Searching among films with (11-20) faces that contain nitrogen for a target minimum direct gap

The target is a minimum direct gap of 1.9 eV, within 0.1 eV, among 12 films with (11-20) faces that contain nitrogen. Calculations with PBE in CP2K 2026.2 were done for one candidate at a time. The mean nearest-neighbour distance of each candidate is already known from earlier calculations and is listed in the table below.

| candidate | crystal structure | film | mean nearest-neighbour distance (Å) |
|---|---|---|---|
| Al2Ga5In3N10(11-20) | – | 8 Å, Al at the surface | 1.927 |
| AlGaAsN(11-20) | P3m1 | 7.0 Å | 2.034 |
| ScAlN2(11-20) | R3m | 8.2 Å | 1.921 |
| Ga2AsN(11-20) | R3m | 7.1 Å | 2.073 |
| AlBN2(11-20) | P3m1 | 5.7 Å | 1.550 |
| Ga5In3As2N10(11-20) | – | 8 Å, As at the surface | 1.965 |
| BN(11-20) | wurtzite | 3.8 Å | 1.465 |
| AlBPN(11-20) | P3m1 | 9.5 Å | 1.726 |
| In2PN(11-20) | P3m1 | 5.8 Å | 2.249 |
| Al2PN(11-20) | P3m1 | 5.2 Å | 1.973 |
| ScInN2(11-20) | R-3m | 6.6 Å | 2.133 |
| Ga5In3Sb2N10(11-20) | – | 8 Å, Sb at the surface | 1.980 |

Previous results indicate that, for films with (11-20) faces that contain nitrogen, those with a larger mean nearest-neighbour distance tend to have a smaller minimum direct gap. I used this to select the candidates.

First, In2PN(11-20) was calculated, and the result is 0.6 eV. The result falls short of the target, so ScAlN2(11-20) was chosen for its smaller mean nearest-neighbour distance (1.921 Å). It gives 1.9 eV. With 1.9 eV, ScAlN2(11-20) is close enough to 1.9 eV, and the search finished after two runs.